Density of states near the Fermi level of ZrHfN2 (P-6m2) as a function of thickness of a film with (11-20) faces

This section determines the thickness of a film with (11-20) faces at which the density of states near the Fermi level of ZrHfN2 (P-6m2) reaches 0.559 states/eV per atom, within 0.007 states/eV per atom. The question is answered by calculations with PBE in CP2K. Structural relaxation preceded these calculations and was performed with PBEsol. Calculations can be performed only at the following settings: 4.7, 6.3, 7.9 and 9.4 Å.

An initial calculation at 7.9 Å yields 0.521 states/eV per atom. The result lies below the target. Since one run alone does not show which way to go, a further calculation follows at 6.3 Å. It yields 0.557 states/eV per atom. This agrees with the target within the tolerance, so no further calculation is required.